At which share of Bi replaced by P does the lattice parameter c of CaZn2BiAs (P3m1) reach 7.37 Å, within 0.02 Å? Calculations with PBE in VASP answer this. Sampling is restricted to 0, 33.3, 66.7 and 100 %, with nothing in between.

The search begins at 33.3 %, with a result of 7.21 Å.

With the value below target and no direction yet known, a run at 0 % follows and yields 7.37 Å.

This falls within the tolerance, so the search for 7.37 Å ends with two runs.